In this search, the setting that changes is the biaxial strain in the (001) plane, and the goal is a strain normal to the plane of −1.28 % for ZrTiPb2O6 (I4mm), within 0.20 %. All runs use PBEsol in VASP. Only the following settings can be computed: -1.5, -0.75, +0.75 and +1.5 %.

At +1.5 %, the starting point, the result is −1.70 %. The value so far is too low. Since a crystal that is stretched in a plane usually gets thinner across it, the next setting to try is +0.75 %, on the side this points to. It gives −0.94 %. No available setting hits the target. The neighbouring settings +0.75 % and +1.5 % bracket −1.28 %, yet both results miss it by more than the tolerance allows. The nearest is +0.75 %, which gives −0.94 %, and a linear estimate between them places the target at roughly +1.09 %.